Screening crystals that contain nickel for a target net spin moment per atom

Among 12 crystals that contain nickel, one with a net spin moment per atom of 0.39 μB, within 0.05 μB, is sought. The net spin moment per atom is obtained with rev-vdW-DF2 in VASP, one candidate per run.

Earlier calculations provide the mean nearest-neighbour distance of all candidates. They are collected in the table below.

```
candidate   structure  mean nearest-neighbour distance (Å)
NiH2O2          P-3m1                                 1.20
CoNiN2Cl2        Amm2                                 1.94
NiCl2        fluorite                                 2.62
FeNi        CsCl type                                 2.45
NiGeP2Se6          C2                                 2.33
NiO2             Fmmm                                 1.78
NiSnP2Se6          C2                                 2.35
FeNi          WC type                                 2.49
CoNiBr4          C2/m                                 2.54
Ni2Ge2O5        P-3m1                                 1.96
CoNiBr4          P2/m                                 2.54
CoNi2BrCl5         Cm                                 2.40
```

In earlier results for crystals that contain nickel, the mean nearest-neighbour distance and the net spin moment per atom mostly rise together: a larger mean nearest-neighbour distance comes with a larger net spin moment per atom. This is used to select candidates. Starting with FeNi (CsCl type), the result is 1.69 μB. The result is too high, so the next candidate has a smaller mean nearest-neighbour distance: NiH2O2, at 1.20 Å. It gives 0.40 μB. This crystal is the one that was looked for, and the search ends here.